At which strain along [100] under uniaxial stress does the mean nearest-neighbour distance of HfTiSi2 (P2_1/m) come to 2.5267 Å, within 0.0007 Å? The question was answered with PBE calculations carried out in VASP. Runs are available at -2.4, -1.6, -0.8 and 0 % and at no other settings, which means the setting in question can only be one of these.

The initial run is made at 0 % and gives 2.5370 Å.

It is known that stretching a crystal usually moves its atoms apart. With the current value too high, this pointed the search toward −1.6 %, and the run there gave 2.5269 Å. That is close enough to 2.5267 Å to fall within the tolerance, and no further runs were needed.